Goal: a mean nearest-neighbour distance of 1.751 Å (within 0.001 Å) for Si2GeN4 (Cc), to be reached by adjusting the strain along [001] under uniaxial stress. All runs used MACE-MPA-0 in MACE. Only the settings -3, -2, -1 and 0 % were available for runs.

A first calculation at 0 % gave 1.764 Å. Result too high. Because stretching a crystal usually moves its atoms apart, the search moved to -2 %, which returned 1.755 Å. Fitting a straight line to the last two runs gave about -2.9 %. The closest setting on hand, -3 %, was run next and gave 1.751 Å. This result was close enough to the target of 1.751 Å, within the tolerance, and the search was finished.